Which pressure gives InN (wurtzite) the maximum zone-centre phonon frequency without LO shift we want

Here's the question. At what pressure does the maximum zone-centre phonon frequency without LO shift of InN (wurtzite) reach 540.5 cm⁻¹, within 1.0 cm⁻¹? We answer it with PBE+D3 calculations in SIESTA 5.4.2. We can't pick any setting we like. We can run at 0, 1.5, 3 and 4.5 GPa, and only there.

Start with 3 GPa. It comes out at 559.1 cm⁻¹. That's too high. One run doesn't tell us which way to go. So we try 1.5 GPa next. It gives 546.4 cm⁻¹. That step went the right way, but not far enough. So we go further, to 0 GPa. We get 541.0 cm⁻¹. Close enough to 540.5 cm⁻¹. We can stop.